We look for the biaxial strain in the (0001) plane that brings the in-plane stress of HfSeS (P3m1) to 2.478 GPa, with a tolerance of 0.500 GPa. Each run uses PBE+D3(BJ) in the unnamed code. For this task, you pick your runs from -3, -1.5, +1.5 and +3 % and from nothing else.

The first run, at +3 %, gives 4.085 GPa.

So far the result is too high. We know that more stretching needs more tensile stress. This tells us which side to search, and the next run uses +1.5 %, which gives 2.162 GPa.

The value is within the tolerance, and the search ends after two runs.

The interpolated setting for exactly 2.478 GPa is about +1.75 %.